## Screening crystals that contain phosphorus by density

The aim was to find which of 10 crystals that contain phosphorus had a density of 4.830 g/cm³, within 0.090 g/cm³. The density was calculated for one candidate at a time with PBE+D3(BJ) in CP2K. The candidates and their known mean atomic masses are listed below.

| candidate | structure | mean atomic mass (u) |
|---|---|---|
| CuPbPF | P4/mmm | 80.18 |
| GaIn4As3P2 | Imm2 | 81.57 |
| GaAlP2 | R3m | 39.66 |
| AlB5PN5 | Cm | 15.17 |
| SrCa3Zn2P4 | Amm2 | 46.25 |
| Ca4PI5 | I4/mmm | 82.58 |
| CsPH2O4 | P2_1 | 28.74 |
| In3AsP2 | C222_1 | 80.22 |
| Ga3AsP2 | Imm2 | 57.67 |
| LaP | rock salt | 84.94 |

The search drew on earlier results for crystals that contain phosphorus, in which a higher mean atomic mass mostly coincided with a higher density.

1. The first calculation, for CsPH2O4, returned 3.191 g/cm³.
2. Too low. A higher mean atomic mass was sought, and Ga3AsP2, at 57.67 u, gave 4.518 g/cm³.
3. The result lay below the target. The next candidate, CuPbPF, had a higher mean atomic mass (80.18 u) and gave 7.043 g/cm³.

The search ended without a match. Based on the results so far and the rule that guided the search, the wanted crystal was expected to have a mean atomic mass between 57.67 u and 80.18 u, but no untried candidate fell in that range. The closest result was that of Ga3AsP2, at 4.518 g/cm³.